# Searching crystals that contain sulfur for a wanted formation energy

We search 14 crystals that contain sulfur for a formation energy of -0.729 eV/atom. The tolerance is 0.040 eV/atom. Candidates are calculated one at a time with PBEsol in the unnamed plane-wave code.

We already know the mean atomic mass of every candidate. It is listed below:

| candidate | mean atomic mass (u) |
|---|---|
| Ag2S (Pn-3m) | 82.6 |
| Ag5PS4 (Cmc2_1) | 69.9 |
| Mg2Zn4Te3S3 (Cm) | 65.8 |
| GaTlCu2S4 (I-42m) | 66.2 |
| Sn2Pb2TeSe2S (P4/mmm) | 121.2 |
| Nb2S5 (C2/m) | 49.4 |
| MgBe3SeS3 (R3m) | 28.3 |
| SnPb5Se2S4 (P1) | 120.1 |
| CdZnS2 (P3m1) | 60.5 |
| NbVCS (R3m) | 47.0 |
| Hg3PbS4 (P-43m) | 117.2 |
| In2TeS2 (Cc) | 84.3 |
| CsNa3S2 (C2/m) | 44.3 |
| Ta2CS (R-3m) | 101.5 |

Among crystals that contain sulfur, a higher mean atomic mass mostly goes with a higher formation energy. Earlier results show this. It guides which candidate to try next.

1. The search begins with GaTlCu2S4, which gives -0.435 eV/atom.
2. Too high. The next choice is CsNa3S2, whose mean atomic mass is lower, at 44.3 u. Its result is -1.029 eV/atom.
3. Linear estimate from the last two results: mean atomic mass about 55.4 u. Closest remaining candidate CdZnS2 (60.5 u) gives -0.706 eV/atom.

This is the crystal we wanted. No further candidates are needed.